# Screening crystals of space group I4/mcm by effective electron mass

The task: find one of 10 crystals of space group I4/mcm whose effective electron mass is 0.6 mₑ, within 0.1 mₑ. We calculate candidates one by one with r2SCAN in VASP.

Earlier work gives us the band gap for all candidates. The table collects them.

| candidate | band gap (eV) |
|---|---|
| MgPbSe2 | 0.345 |
| LaAlO3 | 4.060 |
| GaInO3 | 0.988 |
| Cs3ZnBr5 | 4.373 |
| AlGaO3 | 1.058 |
| LiInSe2 | 1.803 |
| GaBiO3 | 1.761 |
| CsHF2 | 7.313 |
| ZrZnO3 | 1.090 |
| ScAlO3 | 3.188 |

The choice follows a trend from earlier results for crystals of space group I4/mcm: a larger band gap mostly comes with a larger effective electron mass. AlGaO3 goes first. It gives 0.2 mₑ. This is too low. So we pick a crystal with a larger band gap: LaAlO3, with 4.060 eV. It gives 0.6 mₑ. That matches the target of 0.6 mₑ, and we stop here after two runs.